Target: a minimum direct gap of 1.5 eV, within 0.1 eV, among 11 crystals that contain nickel. Each candidate is calculated in turn with HSE06 in VASP 6.6.1. Relaxation of the crystal structures had been carried out with PBEsol beforehand. Listed below is the mean atomic mass of each candidate, known in advance.

\begin{tabular}{lrr}
\hline
candidate & structure & mean atomic mass (u) \\
\hline
Rb2NiF6 & Fm-3m & 38.2 \\
Cs4NiPdAs4 & C2/m & 99.6 \\
BaNiO3 & P6\_3mc & 48.8 \\
CsNaNiF6 & F-43m & 36.5 \\
NiO & P4\_2/mmc & 37.3 \\
ScNiP & half-Heusler & 44.9 \\
La2ZnNiO6 & R-3 & 49.8 \\
Na2NiO2 & P2\_1/m & 27.3 \\
CsKNiF6 & F-43m & 38.3 \\
NiAs2 & C2/c & 69.5 \\
HfNiSn & half-Heusler & 118.6 \\
\hline
\end{tabular}

For crystals that contain nickel, earlier results link a higher mean atomic mass to a smaller minimum direct gap in most cases. The choice of candidates follows that trend.

1. The first candidate is Rb2NiF6, and its minimum direct gap comes out as 4.4 eV.
2. That is too high, so a crystal with a higher mean atomic mass is next: HfNiSn, with a mean atomic mass of 118.6 u. It gives 1.5 eV.

That matches the target of 1.5 eV, and the search ends after two runs.